Using PBEsol in the unnamed code, I searched for the biaxial strain in the (001) plane at which Y2C3N6 (C2/m) has a volume per atom of 12.00 Å³, within 0.05 Å³. The available runs are at -2.4, -1.2, 0, +1.2 and +2.4 %, and computing at any other setting was not possible.

Starting at +2.4 %, the result is 12.97 Å³. So far the result is too high, and stretching a crystal usually gives it more volume. That points to +1.2 %, and running it gave 12.73 Å³. Based on a straight line through the previous two runs, about -2.4 % should do it. Running at -2.4 %, the nearest option, gives 12.00 Å³. Close enough: the result is within tolerance, and three runs were needed in total.